Finding the right strain along [010] under uniaxial stress for a chosen volume per atom in MoSnS4 (Cm)

The aim is to find the strain along [010] under uniaxial stress that gives MoSnS4 (Cm) a volume per atom of 19.67 Å³, within 0.01 Å³. This is worked out with a series of calculations using PBE+D3(BJ) in VASP 6.6.1. Results can be obtained for -0.8, 0, +0.8 and +1.6 % and nothing in between.

The search opens at +1.6 %, with a result of 19.77 Å³. The value so far is too high. Since stretching a crystal usually gives it more volume, the next setting to try is 0 %, which gives 19.59 Å³.

The last two runs, joined by a straight line, reach the target at roughly +0.71 %. So the next run is at +0.8 %, the nearest setting available, giving 19.68 Å³. With this result inside the tolerance, the search is complete after three runs.

The following table gathers the runs from start to finish, in the order they were made.

```
strain (%)  volume per atom (Å³)
1.6                        19.77
0                          19.59
0.8                        19.68
```